# Finding a crystal with the wanted band gap among crystals of space group Fmm2

Among 8 crystals of space group Fmm2, I wanted one with a band gap of 1.20 eV, to within 0.05 eV. The band gap was calculated with LDA in SIESTA for one candidate at a time. The crystal structures were relaxed with PBE+D3(BJ) before these calculations. For each candidate the mean atomic mass is already known and given here.

| candidate | mean atomic mass (u) |
|---|---|
| Cu2SnP2Cl2 | 54.1 |
| TiCu2P2Cl2 | 44.0 |
| Zr2TiSnN4Cl4 | 45.6 |
| Cu2PbP2Cl2 | 66.7 |
| AlB4P5 | 22.5 |
| AlB4N5 | 14.0 |
| Cu2SiP2Cl2 | 41.1 |
| AlB4As5 | 44.5 |

I chose the next candidate using a trend from earlier results for crystals of space group Fmm2: where the mean atomic mass is higher, the band gap is mostly smaller.

The first candidate is Cu2PbP2Cl2, and its band gap comes out as 0.00 eV.

Too low. I moved to Zr2TiSnN4Cl4, whose mean atomic mass is lower at 45.6 u, and got 1.20 eV.

With 1.20 eV, Zr2TiSnN4Cl4 reaches the target of 1.20 eV. I needed two runs.